To find the share of Sb replaced by P that brings the density of In2SbAs (P3m1) to 5.556 g/cm³ within 0.020 g/cm³, runs with PET-OMAD-S+D3(BJ) in UPET 0.3.1 are made at several settings. Runs could be performed at 0, 33.3, 66.7 and 100 % and at no other settings.

The search begins at 100 %, which gives 5.360 g/cm³. With the first run placed at the extreme end of the range and its result too low, the search could only move in one direction. 66.7 % was therefore tried next, giving 5.569 g/cm³. The result falls within the tolerance, which concluded the search. Between the runs, interpolation gives about 68.8 % as the point where 5.556 g/cm³ is reached exactly.